Among 10 films with (11-20) faces, one with an ionisation energy of 3.7 eV, within 0.1 eV, is sought. Candidates are calculated one at a time with HSE06 in VASP 6.6.1. The calculations start from structures already relaxed with r2SCAN.

Earlier calculations give the band gap of each candidate, as listed below.

| candidate | crystal structure | film | band gap (eV) |
|---|---|---|---|
| ScInO3(11-20) | P3m1 | 6.7 Å | 3.28 |
| KSn2AsBr2(11-20) | P-6m2 | 8.3 Å | 1.05 |
| Al4GaSb2As3(11-20) | R3m | 8.3 Å | 1.54 |
| ScAl3N4(11-20) | P3m1 | 4.8 Å | 2.96 |
| InCdSbS(11-20) | R3m | 11.0 Å | 1.48 |
| Zn4SeS3(11-20) | P3m1 | 5.7 Å | 3.75 |
| BaSrO2(11-20) | P-6m2 | 5.5 Å | 1.72 |
| GaHgSbTe(11-20) | R3m | 4.4 Å | 1.84 |
| BaAgAs(11-20) | P6_3/mmc | 4.6 Å | 1.33 |
| GaInP2(11-20) | P3m1 | 8.0 Å | 2.41 |

Within films with (11-20) faces, band gap and ionisation energy mostly rise together in earlier results, with a larger band gap giving a higher ionisation energy. This guides which candidate comes next.

1. The search starts with Zn4SeS3(11-20), which gives 6.8 eV.
2. Too high, so the search moves to a smaller band gap. BaAgAs(11-20), at 1.33 eV, gives 3.7 eV.

This crystal meets the target within the tolerance, which ends the search.